Screening crystals with the fluorite structure for a target Young's modulus

I looked for a Young's modulus of 23.1 GPa, within 2.0 GPa, among 9 crystals with the fluorite structure. Each candidate was calculated in turn, using PBEsol in Quantum ESPRESSO.

These are the formation energies from earlier calculations, one per candidate.

\begin{tabular}{lr}
\hline
candidate & formation energy (eV/atom) \\
\hline
PtSn2 & -0.4813 \\
CaBr2 & -2.1445 \\
LaH2 & -0.6760 \\
TiO2 & -2.8985 \\
SrBr2 & -2.3018 \\
NiCu2 & 0.5009 \\
BaF2 & -3.9322 \\
PdGe2 & -0.2516 \\
BaBr2 & -2.4037 \\
\hline
\end{tabular}

I chose by formation energy. In earlier results for crystals with the fluorite structure, crystals with a higher formation energy mostly have a lower Young's modulus.

The first run was for BaF2. It gave a Young's modulus of 68.2 GPa.

Too high. Next was TiO2, with a higher formation energy of -2.8985 eV/atom. The result was 237.3 GPa.

TiO2 went the wrong way, despite the rule of thumb. Formation energy clearly isn't the whole story. The search continued. To lower the result, the next candidate has a higher formation energy: PdGe2 at -0.2516 eV/atom, yielding 24.2 GPa.

This one fits, so I stopped here.